### The lattice parameter c of ZrCl4 (P2/c) and the pressure needed to hit the target

The question was what pressure brings the lattice parameter c of ZrCl4 (P2/c) to 6.09 Å, give or take 0.02 Å. I searched for the answer with r2SCAN+D3(BJ) in GPAW. Of all the settings, only 0, 1.5, 3 and 6 GPa are open to me for runs.

I began with 0 GPa, which gave 6.21 Å. The value so far was too high. Since pressure usually shortens the lattice parameters, I knew which side to go to, and the next run at 3 GPa gave 6.02 Å. Following a straight line through the last two results, I expected the target near 1.9 GPa. So I tried 1.5 GPa, the nearest setting, and got 6.10 Å. That falls within the tolerance, so I did not need further runs. It took three runs in all.